The task is to find the biaxial strain in the (001) plane at which Mo2B (I4/mcm) has a density of states near the Fermi level of 0.688 states/eV per atom, within 0.005 states/eV per atom. The runs use WC in FLEUR. All structures come from an earlier relaxation with r2SCAN, a different method. The setting must be one of -2, -1, 0, +1 and +2 %, as no other runs are possible.

Starting at 0 %, the result is 0.715 states/eV per atom. The result lies above the target. To find the direction, a second run is made at +1 %: 0.746 states/eV per atom. A straight line through the last two runs reaches the target at about -0.9 %. The nearest available setting is -1 %, which gives 0.690 states/eV per atom. Since this lies within the tolerance of the target value, no further runs are needed.